At what biaxial strain in the (100) plane does the volume per atom of CaBr2 (Pnnm) reach 31.94 Å³, within 0.07 Å³? We answer this with calculations using vdW-DF-cx in SIESTA. Only the following settings are available for runs: -2.4, -1.2, 0, +1.2 and +2.4 %.

Starting at 0 %, we find 32.24 Å³. Here stretching a crystal usually gives it more volume. With the value so far too high, that places the next run at -1.2 %, and the result there is 31.90 Å³. That is within the tolerance, and the search is complete.